# Tuning the density of GeO2 (rutile) by biaxial strain in the (001) plane

This page records a search for the biaxial strain in the (001) plane that brings the density of GeO2 (rutile) to 6.31 g/cm³ (tolerance 0.03 g/cm³), using r2SCAN as implemented in VASP 6.6.1. The setting may take the values -3, -1.5, 0, +1.5 and +3 % and no others.

The search begins at 0 %, where the result is 6.20 g/cm³. The result up to this point is too low. Given that stretching a crystal usually lowers its density, the setting −1.5 % is taken next, and it gives 6.32 g/cm³. This meets the target: at −1.5 % the value is 6.32 g/cm³.